This search finds the strain along [010] under uniaxial stress for which the density of CrB (Cmcm) equals 6.324 g/cm³ within 0.007 g/cm³. Calculations: r2SCAN, VASP 6.6.1. The available settings are -2, -1, 0, +1 and +2 %. No other settings can be run.

Starting at 0 % yields 6.339 g/cm³. So far the result is too high. We know that stretching a crystal usually lowers its density. This points to +1 %, which gives 6.304 g/cm³. We found no setting within the tolerance. The target of 6.324 g/cm³ lies between the values for 0 % and +1 %. Of these, 0 % is closer, at 6.339 g/cm³. Interpolating between the two gives roughly +0.4 %.